**Searching crystals that contain zinc for a target effective electron mass**

Which of 14 crystals that contain zinc has an effective electron mass of 0.110 mₑ, within 0.010 mₑ? We calculate the effective electron mass one candidate at a time with PBE in GPAW 26.7.0. We start from the band gap of each candidate, which earlier calculations provide. These values appear in the table below.

```
candidate    structure  band gap (eV)
ZnPbSeS           Pmm2          0.539
MgZnBr4           Cmmm          2.173
MgZnPb2Te4          Cm          1.149
ZnSiS3             R3c          0.364
ZnCdGeO4          Pmma          0.602
Mg2ZnAsP          P3m1          0.664
Y4MgZnSe8        F-43m          0.701
SrMgZnN2          P2/m          1.031
HfZnIn2O6          R-3          2.138
MgZnF4         P-42_1m          4.658
K2ZrZnS4         F-43m          1.688
Zn6Te3SeS2        P31m          0.349
MgZn4O5             Cm          1.072
Zn4Ge3SnO12         Cm          2.011
```

We choose candidates using a trend from earlier results for crystals that contain zinc: where the band gap is larger, the effective electron mass is mostly larger.

We start with Y4MgZnSe8, which gives 0.227 mₑ. Too high, so we pick ZnSiS3, with a smaller band gap of 0.364 eV, and get 0.153 mₑ. The result is too high. Next comes Zn6Te3SeS2, whose band gap is smaller at 0.349 eV, and it yields 0.106 mₑ. So this crystal is the one we look for, found after three runs.